## Setting the pressure for a given lattice parameter a of Zr2HfGeO8 (P-4m2)

Sought is the pressure at which Zr2HfGeO8 (P-4m2) has a lattice parameter a of 3.5367 Å (within 0.0020 Å). Calculations with PBE in VASP are used for this. Only the settings 0, 2.5, 5 and 10 GPa can be used for the runs.

At 0 GPa, a value of 3.5485 Å is found in the first run. It is known that pressure usually shortens the lattice parameters. With the current value too high, the search was therefore moved to 5 GPa, which gave 3.5235 Å. Linear estimation from the last two runs points to about 2.4 GPa, so 2.5 GPa is used as the nearest setting. This yields 3.5357 Å. This result is accepted, as it falls within the tolerance of the target. The search required three runs.